Finding the biaxial strain in the (001) plane that gives LaSF (P4/nmm) the wanted band gap

Using CP2K 2026.2 with LDA, we search for the biaxial strain in the (001) plane at which the band gap of LaSF (P4/nmm) comes to 1.287 eV within 0.020 eV. The calculations are limited to a fixed set of settings, namely -1.5, 0, +1.5 and +3 %.

We start at 0 %, which gives 1.153 eV.
This is too low, and a single run does not show which way to go, so a second run follows at +3 %. It gives 1.349 eV.
A linear estimate from the last two results puts the target near +2.1 %. We therefore run at +1.5 %, the closest available setting, and obtain 1.247 eV.
The target of 1.287 eV falls in the gap between two neighbouring settings, +1.5 % and +3 %. Since neither result is within the tolerance, there is no setting to report. The best available is +1.5 %, which gives 1.247 eV, and a linear estimate between the two places the target at about +2.1 %.